## Choosing one of the crystals that contain tin by its band gap

In this part I wanted to find out which of 15 crystals that contain tin has a band gap of 2.437 eV, within 0.200 eV. I calculated the band gap for one candidate at a time with PW91 in VASP 6.6.1. The atomic positions and cell shapes come from a relaxation that I had done before with r2SCAN. The table below lists the mean atomic mass of each candidate, which was already known.

| candidate | mean atomic mass (u) |
|---|---|
| Si3GeSnC3 (Pm) | 38.95 |
| Sr3Zr2SnO9 (Cmmm) | 47.20 |
| HfSn3O8 (P-42m) | 55.22 |
| Cs4GeSnI7Cl5 (P1) | 99.36 |
| MoSn3S8 (R-3m) | 59.05 |
| SrZr2SnO6 (P4/mmm) | 48.48 |
| BaSr2Zr2SnO9 (Cmmm) | 50.51 |
| Ge3Sn9O16 (C222) | 55.08 |
| Ba2SrZr2SnO9 (Cmmm) | 53.83 |
| LiAg2Sn (Heusler) | 85.35 |
| Hf2SnO6 (P-3m1) | 63.52 |
| ZnSn3S4 (P3m1) | 68.72 |
| Ba3ZrSn2O9 (P4/mmm) | 58.98 |
| Ba3Zr2SnO9 (Cmmm) | 57.14 |
| AuSn8Sb (C222) | 126.84 |

I chose the next candidate based on earlier results for crystals that contain tin, where a higher mean atomic mass usually comes with a smaller band gap. I began the search with Sr3Zr2SnO9 and obtained 3.875 eV. To bring the result down, I went to ZnSn3S4, which has a higher mean atomic mass (68.72 u). Its result was 0.935 eV. From a linear estimate based on the last two results, the target should lie near a mean atomic mass of 57.73 u. The closest remaining candidate was Ba3Zr2SnO9, at 57.14 u, which gave 3.691 eV. A linear estimate from the last two results pointed to a mean atomic mass of about 62.41 u. I picked Hf2SnO6, with 63.52 u, as the closest remaining crystal and obtained 2.739 eV. In the end, the search gave no crystal in the range I needed. My results and the search rule placed the wanted mean atomic mass between 63.52 u and 68.72 u, and none of the candidates still open to me has a value there. The nearest result I obtained belongs to Hf2SnO6, with 2.739 eV.